A screen of crystals of space group Cmmm that contain sulfur by formation energy

Which of 9 crystals of space group Cmmm that contain sulfur reaches a formation energy of -0.772 eV/atom, to within 0.030 eV/atom? Candidates are calculated in turn with r2SCAN in the unnamed plane-wave code.

Earlier calculations provide the volume per atom of all candidates, as summarized below.

| candidate | volume per atom (Å³) |
|---|---|
| Sb4TeSO4 | 17.485 |
| Hg2SnPbS4 | 23.025 |
| Ta2S5 | 24.573 |
| Cd2SnPbS4 | 22.855 |
| TaSO | 15.334 |
| TaVS5 | 31.597 |
| AlWS4 | 19.041 |
| W2MoS9 | 27.648 |
| Bi4TeSO4 | 19.146 |

Within crystals of space group Cmmm that contain sulfur, those with a larger volume per atom have mostly shown a higher formation energy in earlier results, and the selection follows this rule. Calculation starts with AlWS4, whose formation energy comes out at -0.690 eV/atom. A value that is too high calls for a smaller volume per atom, so Sb4TeSO4, whose volume per atom is 17.485 Å³, is calculated next, giving -0.799 eV/atom. This crystal meets the target of -0.772 eV/atom, so the search ends after two runs.